There are 17 films with (0001) faces to choose from. We want one with a work function of 3.0 eV, give or take 0.1 eV. We calculate one candidate at a time with PBEsol in VASP 6.6.1. Earlier calculations give the mean nearest-neighbour distance for each candidate. They are listed in the table below.

| candidate | crystal structure | film | mean nearest-neighbour distance (Å) |
|---|---|---|---|
| Mg3Ag(0001) | – | 12 Å, Ag at the surface | 2.9428 |
| NiAgAu(0001) | – | 14 Å, Ni at the surface | 2.6984 |
| AgAuPd(0001) | – | 14 Å, Pd at the surface | 2.7974 |
| In2Ni2Si(0001) | – | 11 Å, Si at the surface | 2.4756 |
| Sm(0001) | hcp | 5.9 Å | 3.5696 |
| VSi2(0001) | P6_422 | 10.6 Å | 2.4657 |
| Li3Ag(0001) | P6_3/mmc | 7.0 Å | 2.7450 |
| Te5S2(0001) | – | 14 Å, S at the surface | 2.5785 |
| TlMo3Se3(0001) | P6_3/m | 8.9 Å | 2.6551 |
| TlMo3Te3(0001) | P6_3/m | 6.8 Å | 2.7613 |
| Zr2Ti11(0001) | – | 12 Å, Zr at the surface | 2.6837 |
| Pb(0001) | hcp | 8.9 Å | 3.4373 |
| Zr3CN(0001) | R-3 | 5.3 Å | 2.1156 |
| Co3Mo(0001) | P6_3/mmc | 6.0 Å | 2.4414 |
| CdAg3(0001) | P6_3/mmc | 4.8 Å | 2.8705 |
| Sc2S2O(0001) | – | 7 Å, S at the surface | 2.3196 |
| Lu(0001) | hcp | 8.0 Å | 3.3010 |

Among films with (0001) faces, a larger mean nearest-neighbour distance mostly goes with a smaller work function. This is known from earlier results. It guided my choice.

For In2Ni2Si(0001), the first candidate, we get 5.0 eV.

Since the result is too high, we look for a larger mean nearest-neighbour distance. Pb(0001) has 3.4373 Å. Its result is 4.2 eV.

The value is too high, so the next crystal needs a larger mean nearest-neighbour distance. We try Sm(0001) (3.5696 Å) and get 3.0 eV.

This result is within the tolerance, so the search is over. This is the crystal we wanted.